Problem: find the strain along [100] under uniaxial stress for which the calculated density of RuTe2 (Pnnm) lies within 0.007 g/cm³ of 8.511 g/cm³. Method: TPSS, in VASP. Only the following settings are available for runs: 0, +1.2, +2.4 and +3.6 %.

At +1.2 %, the starting point, the result is 8.470 g/cm³. Because stretching a crystal usually lowers its density, a result that is too low points toward 0 %. Running at 0 %, we obtain 8.515 g/cm³. Since this is within the tolerance, the search is finished after two runs.